At which biaxial strain in the (001) plane does the mean nearest-neighbour distance of Ta (bcc) reach 2.8879 Å, within 0.0010 Å? Calculations with r2SCAN in the unnamed code answer this. Calculations are available only at 0, +1, +2 and +3 %.

The first run is made at 0 %. The result is 2.8641 Å.

So far the value was too low. The search moved to +2 % because stretching a crystal usually moves its atoms apart. This run gave 2.8800 Å.

By a linear estimate, the target lies at about +3.0 %. The run is made at +3 %, the nearest possible setting. It yields 2.8878 Å.

The value is within the tolerance of the target, so the search stopped.

Each run described above is listed below. The rows follow the order of the runs.

```
strain (%)  mean nearest-neighbour distance (Å)
0                                        2.8641
2                                        2.8800
3                                        2.8878
```